## Which of the crystals of space group P4/mmm that contain palladium has the longitudinal speed of sound we want

To find, among 12 crystals of space group P4/mmm that contain palladium, the one with a longitudinal speed of sound of 3.18 km/s, within 0.09 km/s, I calculated the candidates one by one using PET-OMat-S in UPET. For every candidate the mean atomic mass was already available, as the table below shows.

| candidate | mean atomic mass (u) |
|---|---|
| CuPd2Sn | 98.77 |
| HgPd | 153.50 |
| In4AuPd | 127.11 |
| CoPdRu2 | 91.87 |
| In4NiPd | 104.07 |
| PdRu | 103.75 |
| Mn2PdRh | 79.80 |
| Zr2ZnPd | 88.56 |
| FePd | 81.13 |
| ZrHfPd6 | 113.53 |
| InAuPd2 | 131.16 |
| CoPdSi2 | 55.38 |

Among crystals of space group P4/mmm that contain palladium, a higher mean atomic mass has mostly gone with a lower longitudinal speed of sound in earlier results, which helped decide which candidate to try.

The search began with FePd, at 4.96 km/s. This was too high, which called for a higher mean atomic mass. I chose In4AuPd at 127.11 u, and the result was 3.16 km/s. That matches 3.18 km/s, so this crystal is the one the search was after.